### Which biaxial strain in the (100) plane brings the volume per atom of LiZnSb (P4/nmm) to a set value

Using rev-vdW-DF2 in CP2K, we calculate the volume per atom of LiZnSb (P4/nmm) at several values of the biaxial strain in the (100) plane until it reaches 21.615 Å³, within 0.020 Å³. Calculations are available only at 0, +0.5, +1 and +1.5 %, so the answer has to be chosen from among these settings.

The first run, at 0 %, gives 21.330 Å³. We know that stretching a crystal usually gives it more volume. With the value so far too low, this tells us to continue with +1 %, and that run yields 21.610 Å³. This meets the target of 21.615 Å³ within the tolerance, which ends the search.